### Controlling the minimum direct gap of BAsO4 (I-4) with the biaxial strain in the (001) plane: a worked exercise

The task is to find the biaxial strain in the (001) plane that brings the minimum direct gap of BAsO4 (I-4) to 6.721 eV, within 0.003 eV. Each run is a calculation with HSE06@PBE in GPAW. Before these calculations, all structures had been relaxed with PBEsol. The allowed settings are -3, -1.5, 0, +1.5 and +3 %, and no others.

The first run is at -3 %. It gives 6.728 eV. The first setting lies at the end of the range. Its value is too high. So the search continues on the one side that is left, with 0 %. This gives 6.704 eV. The linear estimate is -2.1 %. Of the available settings, -1.5 % is nearest. It yields 6.720 eV. This lies within the tolerance, so we are done.